We sought the biaxial strain in the (001) plane at which the density of Ba2HfSe2S2 (I4/mmm) reaches 5.576 g/cm³ to within 0.010 g/cm³, using PET-OMat-S calculations in UPET 0.3.1. Runs are available at -1.2, 0, +1.2 and +2.4 % and at no other settings.

The search started at 0 %, where the value obtained was 5.473 g/cm³. The next setting, −1.2 %, was selected on physical grounds: the value so far was too low, and stretching a crystal usually lowers its density. This run gave 5.569 g/cm³. With this value inside the tolerance, the search was concluded.